One candidate at a time, the density of 11 crystals of space group I4/mmm that contain platinum is calculated with MACE-MPA-0 in MACE 0.3.16 until one lies within 0.5 g/cm³ of 14.4 g/cm³. Each candidate's mean atomic mass, known beforehand, appears in the table below.

| candidate | mean atomic mass (u) |
|---|---|
| Au8Pt | 196.8 |
| Fe2Pt | 102.3 |
| Rb2PtH4 | 52.9 |
| Pt2W | 191.3 |
| Ni3PtSi4Ge4 | 64.5 |
| ZrPt8 | 183.5 |
| Ag3Pt4 | 157.7 |
| Al6CuPt2 | 68.4 |
| LaPt2B2C | 93.8 |
| HfCo2Pt2 | 137.3 |
| Pd2Pt | 136.0 |

In earlier results for crystals of space group I4/mmm that contain platinum, the density is mostly higher where the mean atomic mass is higher. This is used to choose the next candidate.

For Ni3PtSi4Ge4, the first candidate, the density comes out as 6.9 g/cm³. The value lies below the target, so the search turns to a higher mean atomic mass and takes HfCo2Pt2, at 137.3 u. This gives 14.5 g/cm³. With this result, the crystal sought has been found.